## Dependence of the mean nearest-neighbour distance of Si6SnC7 (R3m) on the pressure

I looked for the pressure at which the mean nearest-neighbour distance of Si6SnC7 (R3m) reaches 1.912 Å, within 0.001 Å, by calculating it with GFN1-xTB in tblite 0.8.0. Only 0, 2, 4 and 8 GPa can be used as settings.

A first run at 0 GPa results in 1.935 Å.

I found the value to be too high. As pressure usually brings the atoms closer together, the next setting to try was 4 GPa, and it gave 1.923 Å.

A straight line through the last two runs reaches the target at about 7.7 GPa. The nearest available setting is 8 GPa, which gives 1.912 Å.

The value is within the tolerance, so the search was complete after three runs.